## Tuning the lattice parameter c of HfBrN (Pmmn) by pressure

The question is which pressure brings the lattice parameter c of HfBrN (Pmmn) to 8.2199 Å, within 0.0400 Å. Each run uses PET-OMat-S+D3(BJ) in UPET. The search is limited to runs at 0, 2, 4, 6 and 8 GPa.

Starting at 0 GPa gives 8.5920 Å.
The current value is too high. As pressure usually shortens the lattice parameters, the search steps to 4 GPa and obtains 8.0173 Å.
On a straight line through the last two points, the target lies at about 2.6 GPa. A run at the nearest setting, 2 GPa, gives 8.2362 Å.
That meets the target of 8.2199 Å within tolerance. The search stops here, after three runs.